To find a minimum direct gap of 2.36 eV within 0.07 eV among 9 crystals that contain nitrogen, we calculated the candidates one at a time with revPBE in VASP. The structures used here come from an earlier relaxation with PBEsol.

The candidates and their known values of mean atomic mass are listed below.

```
candidate   structure  mean atomic mass (u)
Sc2GaIn2N5        R3m                  45.9
Al2GaN3          P3m1                  27.6
AlGaInB5N8         Pm                  23.6
YNbSN2          P-6m2                  48.4
ScAlN2           P3m1                  25.0
Ge2SiN4        P2_1/m                  32.8
ScAl2N3          P3m1                  23.5
Ge3N4            P31c                  39.1
Si3Ge3N8           Pm                  29.6
```

In earlier results for crystals that contain nitrogen, the ones with a higher mean atomic mass have mostly had a smaller minimum direct gap. We use this to pick the next candidate.

1. Starting with Al2GaN3, we get 3.17 eV.
2. That is too high, so next comes a crystal with a higher mean atomic mass: Ge2SiN4, at 32.8 u. It gives 2.88 eV.
3. Since that is too high, we pick Sc2GaIn2N5, whose mean atomic mass is higher at 45.9 u. Its result is 1.54 eV.
4. A straight line through the last two results puts the target at a mean atomic mass of about 37.9 u. Of the crystals left, Ge3N4 comes nearest (39.1 u) and gives 2.35 eV.

This crystal is the one we were after, and the search ends.